Question: which of 12 crystals that contain germanium has an elastic constant C13 of 44.7 GPa, within 5.0 GPa? We calculate the elastic constant C13 with PBEsol in Quantum ESPRESSO, one candidate at a time. For every candidate, the volume per atom is available from earlier calculations. They are listed below.

| candidate | structure | volume per atom (Å³) |
|---|---|---|
| Zn2GeO4 | I-42d | 12.02 |
| YRu2Ge2 | I4/mmm | 17.30 |
| GeS2 | P3_121 | 22.54 |
| HfGeN2O | I4mm | 15.20 |
| GeO2 | P4_12_12 | 14.86 |
| HfGeN2 | P4/mmm | 11.48 |
| Hf3GeO8 | R-3 | 10.57 |
| MgGeAs2 | I-42d | 24.67 |
| CdGeP2 | I-42d | 22.14 |
| CaGeO3 | R-3c | 14.17 |
| SiGeSn2O8 | I-4m2 | 11.10 |
| Li2GeN2 | I4/mmm | 14.35 |

For crystals that contain germanium, earlier results point one way: a larger volume per atom mostly comes with a lower elastic constant C13. The choice of candidate follows this. First candidate: YRu2Ge2. Its elastic constant C13 comes out at 116.0 GPa. The result is above the target, so we move to a larger volume per atom. MgGeAs2 has 24.67 Å³ and gives 47.4 GPa. That fits, so the search stops with this crystal after two runs.